**Screening crystals that contain zirconium by formation energy**

To find which of 12 crystals that contain zirconium has a formation energy of −3.096 eV/atom, within 0.100 eV/atom, we run PBE calculations in VASP 6.6.1 on one candidate at a time. We start from the mean nearest-neighbour distance values of the candidates, which come from earlier calculations:

| candidate | structure | mean nearest-neighbour distance (Å) |
|---|---|---|
| ZrHf2RuN4 | Pmmm | 2.220 |
| ZrV2 | cubic Laves | 2.750 |
| ZrPb2O6 | C222 | 2.007 |
| Ca2ZrHfO6 | Fm-3m | 2.224 |
| ZrTaSiC | P4/mmm | 2.469 |
| ZrNb2N3 | C2/m | 2.202 |
| ZrRuPb2O6 | P4mm | 2.134 |
| Y2ZrHfO7 | Imma | 2.132 |
| BaZrSi3O9 | P-6c2 | 1.752 |
| Zr2HfTiO8 | P-42m | 2.005 |
| ZrCrRu2 | P4/mmm | 2.681 |
| ZrTi3Si2Ge2 | Pmm2 | 2.645 |

Earlier results show a rule for crystals that contain zirconium: if the mean nearest-neighbour distance is larger, the formation energy is mostly higher too. The choice follows this rule.

Starting with ZrTaSiC, we get a formation energy of −0.227 eV/atom. This lies above the target. A crystal with a smaller mean nearest-neighbour distance comes next, namely BaZrSi3O9 (1.752 Å), and the result is −3.050 eV/atom. That matches −3.096 eV/atom closely enough, and we have found our crystal.